I looked for the pressure at which Al (fcc) has a volume per atom of 14.83 Å³, allowing 0.10 Å³ either way, using PBEsol in Quantum ESPRESSO 7.5. Runs are possible only at the following settings: 0, 3, 6 and 12 GPa.

The first run, at 0 GPa, gave 16.16 Å³. With the result too high, I relied on the fact that pressure lowers the volume per atom. That points towards 6 GPa, which gave 15.17 Å³. That moved in the right direction but fell short, so the next run was further on, at 12 GPa, giving 14.44 Å³. I was not able to find a setting that reaches the target. The results for 6 GPa and 12 GPa, which are adjacent among the available settings, bracket 14.83 Å³ without either being within the tolerance. The closest result is that of 6 GPa, 15.17 Å³. On a straight line between the two, the target would be reached at about 8.8 GPa.